Searching over the strain along [100] under uniaxial stress for a wanted minimum direct gap in Cu2SiS3 (Cmc2_1)

The question is at what strain along [100] under uniaxial stress the minimum direct gap of Cu2SiS3 (Cmc2_1) equals 1.720 eV, give or take 0.005 eV. Each run is an r2SCAN+rVV10 calculation in the unnamed code. Calculations can be done at -2, -1, 0, +1 and +2 % and at no other setting.

Run one is at 0 % and yields 1.749 eV. The value is above the target. To see which way the setting acts, we try +2 % and get 1.790 eV. A linear estimate from the last two points puts the target near -1.4 %. We run the closest available setting, -1 %, and get 1.721 eV. Good enough. The search is finished.

All runs described above, in the order they were made:

```
strain (%)	minimum direct gap (eV)
0	1.749
2	1.790
-1	1.721
```